One candidate at a time, the isotopically pure lattice thermal conductivity at 300 K of 12 crystals of three elements is calculated with PET-OMat-S in UPET 0.3.1 until one comes to 18.0 W/(m K) within 2.0 W/(m K). Earlier calculations give the following Debye temperature for each candidate.

```
candidate	structure	elastic Debye temperature (K)
AlBO3	R-3c	983
ScInN2	P-4m2	403
TiSiO4	I-4m2	743
Al2InP3	P3m1	415
NaIrS2	P-3m1	305
Ga6SbP5	P3m1	361
GaInP2	P3m1	339
In6Sb5P	Pmm2	197
CdHgS2	P3m1	187
ZnHgS2	P6_3mc	230
CuScO2	R-3m	456
Sc2InN3	I4/mmm	655
```

Among crystals of three elements, a higher Debye temperature has mostly gone with a higher isotopically pure lattice thermal conductivity at 300 K in earlier results. The choice follows this.

Starting with Sc2InN3, the calculated isotopically pure lattice thermal conductivity at 300 K is 13.1 W/(m K). Below target. Next is TiSiO4, whose Debye temperature is higher, at 743 K. It returns 18.4 W/(m K). This crystal is the one sought, and the search ends.